### The minimum direct gap of crystals of space group Cm and selection of a candidate with the target value

Among 11 crystals of space group Cm, the one with a minimum direct gap of 0.801 eV, within 0.080 eV, was sought. The minimum direct gap was calculated for one candidate at a time at the r2SCAN level with the unnamed plane-wave code. The crystal structures had been relaxed beforehand with PBE. For each candidate, the mean atomic mass is already known and is given in the table below.

\begin{tabular}{lr}
\hline
candidate & mean atomic mass (u) \\
\hline
Al2AsP & 40.0 \\
Zn4Te2SeS & 78.5 \\
AlGa2In3N6 & 49.6 \\
Al5Sb2As2P & 55.9 \\
Zn2Al3InO8 & 32.5 \\
Ti4SN4O & 29.6 \\
GaIn3N4 & 58.8 \\
ZnHgS2 & 82.5 \\
MgCd3O4 & 53.2 \\
Sc2Al3BN6 & 22.1 \\
YScGa2N4 & 41.2 \\
\hline
\end{tabular}

Earlier results for crystals of space group Cm show that those with a higher mean atomic mass mostly have a smaller minimum direct gap. This trend was used to guide the choice of candidates. Initially, Zn2Al3InO8 was calculated, and its minimum direct gap was found to be 2.639 eV. A crystal with a higher mean atomic mass was required, since the result was too high. For Zn4Te2SeS, with 78.5 u, the calculation yielded 1.438 eV. The value being above the target, the next candidate was ZnHgS2, which has a higher mean atomic mass (82.5 u). It gave 0.845 eV. This crystal is therefore the one that was sought, and the search was ended.